For Ba (bcc), the volume per atom should reach 53.10 Å³, within 0.40 Å³. The share of Ba replaced by Sr needed is found with PBEsol in Quantum ESPRESSO 7.5. The choice is limited to 0, 25, 50, 75 and 100 %, since runs are possible only there.

At 100 %, the first run gives 50.89 Å³. Too low at the end of the range: the first run leaves only one side to search. Running 75 % next gives 52.92 Å³. This is within the tolerance, so the search ends after two runs.